**Finding the pressure that sets the density of Si7GeC6 (Cm)**

At what pressure does the density of Si7GeC6 (Cm) reach 3.37 g/cm³, to within 0.01 g/cm³? We answer this with calculations using PBEsol in SIESTA. The settings at which a run can be made are 0, 2, 4 and 8 GPa, and none besides.

Starting at 2 GPa, the result is 3.42 g/cm³. As the current value is too high and pressure raises the density, the search moves to 0 GPa. This gives 3.38 g/cm³. The value is now close enough to 3.37 g/cm³, and no further runs are needed.